# A target defect formation energy: choosing among point defects in crystals that contain nitrogen

To find which of 13 point defects in crystals that contain nitrogen has a defect formation energy of −2.72 eV, within 0.40 eV, we run PBEsol calculations in VASP on one candidate at a time. Earlier calculations give the outward shift of the neighbours of each candidate:

| candidate | crystal structure | defect | mean outward shift of neighbours (Å) |
|---|---|---|---|
| Y3AlGaN5 | Cm | Y vacancy (site 3 of 3), cell of 29 atoms | 0.169 |
| GeSn5N8 | F-43m | Ge-on-Sn antisite (4-fold site), cell of 28 atoms | −0.123 |
| ZrTiN2 | R-3m | Ti vacancy, cell of 27 atoms | 0.108 |
| AlGaIn2N4 | I-4 | Al-on-In antisite (site 2 of 2), cell of 32 atoms | −0.196 |
| TaWMoN3 | Pmn2_1 | Ta vacancy, cell of 23 atoms | 0.072 |
| Hf2Ti2C3N | R-3m | Ti vacancy, cell of 31 atoms | 0.065 |
| Al2Ga2InN5 | Cm | Ga vacancy (site 2 of 2), cell of 29 atoms | 0.215 |
| YSc2Al2N5 | R3m | Sc vacancy (site 1 of 2), cell of 39 atoms | 0.125 |
| W2MoN3 | R32 | Mo vacancy, cell of 23 atoms | 0.026 |
| TaNbN | P3m1 | N vacancy, cell of 26 atoms | 0.036 |
| TaWCN | Pmm2 | N vacancy, cell of 31 atoms | 0.009 |
| ZrTiNO | R3m | Ti-on-Zr antisite, cell of 28 atoms | −0.071 |
| Zn3SiGe2N6 | C2/m | Zn vacancy (site 1 of 2), cell of 35 atoms | 0.071 |

In earlier results for point defects in crystals that contain nitrogen, the defect formation energy mostly rises with the outward shift of the neighbours, so a larger outward shift of the neighbours points to a higher defect formation energy. This guides our choice.

The first candidate is the Zn vacancy in Zn3SiGe2N6, with a defect formation energy of 2.08 eV. To come down, we choose the Ti-on-Zr antisite in ZrTiNO, whose outward shift of the neighbours is smaller, at −0.071 Å. Its result is 0.03 eV. That is too high, so the next crystal should have a smaller outward shift of the neighbours: the Ge-on-Sn antisite in GeSn5N8, with −0.123 Å. It gives −0.01 eV. Too high. We pick a crystal with a smaller outward shift of the neighbours, the Al-on-In antisite in AlGaIn2N4 (−0.196 Å), and get −2.51 eV. This is the crystal we were looking for.